The question is simple to state: what biaxial strain in the (0001) plane gives InAlN2 (P3m1) a mean nearest-neighbour distance of 1.977 Å, to within 0.001 Å? Calculations with PBE in the unnamed code provide the answer. For this question, I am limited to 0, +0.5, +1 and +1.5 %.

I begin at 0 %, which gives 1.967 Å. My result is too low at this point. Since stretching a crystal usually moves its atoms apart, the next setting should be +1 %. It gives 1.974 Å.

A linear estimate based on the last two runs gives about +1.43 %. Since +1.5 % is the nearest setting available, I run it and find 1.978 Å. The result is close enough to the target, so I end the search after three runs.